Selecting from crystals that contain magnesium by minimum direct gap

The task is to find, among 14 crystals that contain magnesium, one whose minimum direct gap is 4.383 eV within 0.200 eV. Calculations use LAK in VASP, one crystal at a time. All crystal structures had first been relaxed with PBEsol. The table gives the known mean atomic mass for every candidate.

```
candidate  structure  mean atomic mass (u)
Mg4TeSeS2       Cmmm                 45.99
MgZnCdO3          Cm                 41.68
La2MgTiO6     P2_1/c                 44.60
MgZn2Se2S      I-4m2                 57.51
MgTiO3          C2/c                 24.03
MgSO4           Cmcm                 20.06
Mg2GeSnO6         R3                 33.59
MgSnB2O6         R-3                 26.06
RbNaMgF4      P4/mmm                 29.82
MgZn2S3         Imm2                 41.87
MgF2          rutile                 20.77
MgSiAs2        I-42d                 50.56
ScAlMgO4         R3m                 22.89
MgZnSi2N4       P2_1                 25.24
```

Earlier results show a pattern for crystals that contain magnesium. Those with a higher mean atomic mass mostly have a smaller minimum direct gap, which guides the next pick.

First: MgSnB2O6, with a minimum direct gap of 4.938 eV.

Too high, so next is RbNaMgF4, with its higher mean atomic mass (29.82 u). It comes out at 5.702 eV.

For RbNaMgF4, the result moved away from the target. Mean atomic mass does not tell the whole story, so the search continues. Since the value exceeds the target, a crystal with a higher mean atomic mass is chosen next. This is MgZnCdO3, at 41.68 u, which gives 1.497 eV.

A linear estimate gives a mean atomic mass of about 33.54 u. The closest remaining candidate is Mg2GeSnO6, at 33.59 u, with 4.368 eV.

This is the crystal that was sought, and the search ends.